# A target formation energy: choosing among crystals of three elements

We look for a formation energy of -0.357 eV/atom, within 0.040 eV/atom, among 12 crystals of three elements, calculating one candidate at a time with WC in SIESTA 5.4.2. The mean atomic mass of every candidate is already known:

```
candidate	mean atomic mass (u)
Mg3SnSe4 (Pm-3m)	63.4
InCu2Ag (P4/mmm)	87.4
Re3MoO12 (Pmmm)	52.9
Na4HgSb2 (R-3m)	76.6
Sn3Te2S (P-3m1)	107.2
Mg3CdSe4 (Cm)	62.7
Zn3PbTe4 (P-43m)	114.2
Zn3SeS2 (P3m1)	56.5
Ta2Al3Co (R-3m)	83.6
CdPbS2 (P3m1)	95.9
Ag3AsO3 (R3c)	63.8
LiAlGe (P4/nmm)	35.5
```

Among crystals of three elements, a higher mean atomic mass mostly goes with a higher formation energy, according to earlier results. This helps us choose. Candidate one is Re3MoO12, and its formation energy is -1.805 eV/atom. Since the value is too low, the next candidate has a higher mean atomic mass: Sn3Te2S with 107.2 u, giving -0.384 eV/atom. This crystal meets the target within the tolerance, and the search ends after two runs.